The aim was a band gap of 0.356 eV for In4N3Cl3 (Cm), within 0.005 eV, by varying the biaxial strain in the (001) plane. Calculations used r2SCAN in VASP. Structural relaxation had been done with PBEsol before these calculations. Only -1, -0.5, 0, +0.5 and +1 % are available as settings for the runs.

At −0.5 %, the result is 0.367 eV. The value is too high, and one run does not show which way to go. A run at 0 % gives 0.340 eV. No setting met the tolerance. The target of 0.356 eV lies between the results for −0.5 % and 0 %, which are neighbouring settings, but neither result is close enough. The closest is −0.5 %, with 0.367 eV. A straight line between the two results reaches the target at about −0.30 %.